For GaP (zinc blende), I'm looking for the share of P replaced by As that gives a lattice parameter a of 5.66 Å ± 0.01 Å, using PBEsol+D3 in SIESTA. Calculations were possible at 0, 25, 50, 75 and 100 %, and at no other settings.

Run 1 at 50 % comes out at 5.55 Å.

The value is below the target, but one run says nothing about the slope. A second run at 0 % gives 5.44 Å.

Wrong direction. Going to the other side, at 75 %, gives 5.60 Å.

Still short of the target in the right direction, so I continued to 100 % and got 5.66 Å.

This one is inside the tolerance, and the search ends with four runs.